Runs with PBE in VASP are used to determine the biaxial strain in the (010) plane at which MnFe2 (Fmmm) has a volume per atom of 11.387 Å³, within 0.020 Å³. Results can only be obtained for -1.6, -0.8, 0, +0.8 and +1.6 %.

The search begins at 0 %, which gives 11.196 Å³. At this stage the result is too low. It is known that stretching a crystal usually gives it more volume, so the search moved to +1.6 %, which gave 11.398 Å³. That is close enough to the target of 11.387 Å³, and the search stops after two runs. By interpolation, a value of exactly 11.387 Å³ corresponds to about +1.513 %.